## Finding the strain along [11-20] under uniaxial stress that gives AlN (NiAs type) a chosen minimum direct gap

For AlN (NiAs type), a minimum direct gap of 5.16 eV is targeted, with a tolerance of 0.01 eV. The strain along [11-20] under uniaxial stress is varied, and each setting is calculated with PBEsol+D3 in SIESTA. The search is restricted to -0.75, 0, +0.75 and +1.5 %, since runs are possible at these settings alone.

A first calculation is made at 0 %. It yields 5.14 eV.

This value is too low. A single run does not show which way to go, so a second run is made at +0.75 %. It gives 5.05 eV.

This step went in the wrong direction. A run at −0.75 %, on the other side, yields 5.16 eV.

The target of 5.16 eV is met at −0.75 %, where the result is 5.16 eV.